For 11 crystals that contain silicon, the density is computed one by one with PBE using VASP 6.6.1, until a value of 6.26 g/cm³ within 0.10 g/cm³ is found.

For each candidate, the mean atomic mass is available in advance, as shown below.

| candidate | structure | mean atomic mass (u) |
|---|---|---|
| Si4C3 | P6_3/m | 21 |
| SiO3 | I4/mmm | 19 |
| Mg5SiN2 | P6/mmm | 22 |
| SiTe7 | Fm-3m | 115 |
| Ti2SiSe2 | P4/mbm | 56 |
| Sr2Si4Bi | P4/mmm | 71 |
| Ti5Si2S | I4/mmm | 41 |
| Si6Ge | Cmm2 | 34 |
| Ru2SiGe3 | P4/mmm | 75 |
| TiMoSi4 | Cmmm | 43 |
| Si2I | Pnnm | 61 |

For crystals that contain silicon, a higher density has mostly been found together with a higher mean atomic mass in earlier results, and candidates are chosen on this basis.

The first candidate is Si2I, and its density comes out as 3.78 g/cm³. As the value lies below the target, SiTe7 is selected, having a higher mean atomic mass of 115 u. It gives 6.98 g/cm³. Too high a value calls for a lower mean atomic mass, and Ru2SiGe3, with 75 u, is calculated next, yielding 6.29 g/cm³. The target, 6.26 g/cm³, is met by this crystal, which is therefore the one sought.